I sought, among 10 films that contain lithium, a crystal with a surface energy of 1.18 J/m² within 0.04 J/m². The surface energy was computed with r2SCAN in the unnamed code, one candidate at a time. Earlier calculations provide the mean nearest-neighbour distance of every candidate, and I collect them here.

| candidate | crystal structure | film | mean nearest-neighbour distance (Å) |
|---|---|---|---|
| Li2PdO2(010) | Immm | 3.8 Å | 1.92 |
| CaLi2(10-10) | P6_3/mmc | 15.9 Å | 3.24 |
| Li2GaAu(110) | F-43m | 4.4 Å | 2.56 |
| LiSbO3(11-20) | R-3 | 5.2 Å | 1.94 |
| Li2SiO3(110) | Cmc2_1 | 4.6 Å | 1.67 |
| CaLi2SiO4(100) | I-42m | 12.6 Å | 1.79 |
| Li2GeO3(100) | Cmc2_1 | 14.5 Å | 1.79 |
| NaLiCl2(11-20) | R-3m | 11.3 Å | 2.50 |
| LiGe2N3(110) | Cmc2_1 | 9.6 Å | 1.83 |
| LiTaO3(11-20) | R3c | 5.1 Å | 1.86 |

To choose among the candidates, I rely on a trend seen in earlier results for films that contain lithium: where the mean nearest-neighbour distance is larger, the surface energy is mostly lower.

The first candidate is LiSbO3(11-20), with a surface energy of 1.10 J/m².

As the value is too low, I went on to LiTaO3(11-20), whose mean nearest-neighbour distance of 1.86 Å is smaller. The calculation gives 1.19 J/m².

I stop here, since this crystal meets the target of 1.18 J/m².